On the dependence of the density of states at the Fermi level of VS2 (CdI2 type) on biaxial strain in the (0001) plane

The question taken up next concerns VS2 (CdI2 type): which biaxial strain in the (0001) plane gives it a density of states at the Fermi level of 0.74 states/eV per atom, to within 0.02 states/eV per atom? It is settled by calculations with LDA in Elk. Geometries were taken from an earlier relaxation with PBE+D3(BJ). Calculations are available at 0, +1.2, +2.4 and +3.6 % and at no other settings.

Starting at 0 % gives a value of 0.68 states/eV per atom.

Too low a value from the first run, made at the end of the available range, leaves only one direction open. The next run therefore uses +2.4 % and gives 0.85 states/eV per atom.

The linear estimate from the last two runs is about +0.8 %, and the nearest available setting, +1.2 %, yields 0.75 states/eV per atom.

The target of 0.74 states/eV per atom is thereby met within the tolerance, after three runs in all.